A survey of films with (11-20) faces for a target electron affinity

The question is which of 13 films with (11-20) faces has an electron affinity of 4.161 eV, to within 0.100 eV. The electron affinity is calculated for one candidate at a time with SIESTA 5.4.2 at the LDA level. All structures had been relaxed beforehand at the PBE level. Earlier calculations give the band gap of each candidate, as listed in the table below.

```
candidate         crystal structure             film  band gap (eV)
Al2InN3(11-20)                 P3m1            8.1 Å           1.07
Al2PN(11-20)                   P3m1            3.5 Å           2.56
GaAlN2(11-20)                  P3m1            4.8 Å           1.51
CaIF(11-20)                P6_3/mmc           11.0 Å           3.75
SnPbSeS(11-20)                  R3m            6.4 Å           0.50
SiGe2Sn(11-20)                  R3m  6.3 Å, H-capped           1.17
ZnSnO3(11-20)                   R3c            8.0 Å           0.82
ScGaN2(11-20)                  P3m1            8.4 Å           1.85
ZrCdSeC(11-20)                 P3m1            4.0 Å           1.18
InAlSb2(11-20)                  R3m            4.5 Å           1.23
Li2NbBiO6(11-20)                R-3           10.5 Å           0.69
Al3GaSb4(11-20)                 R3m            4.4 Å           1.40
MgZnO2(11-20)                  R-3m            7.6 Å           0.86
```

Among films with (11-20) faces, a larger band gap has generally gone together with a smaller electron affinity in earlier results. The search makes use of this.

1. We begin with ZrCdSeC(11-20), which gives 3.007 eV.
2. This is too low, so a crystal with a smaller band gap is taken next: SnPbSeS(11-20), whose band gap is 0.50 eV. It gives 4.106 eV.

This is the crystal that was sought, and the search ends after two runs.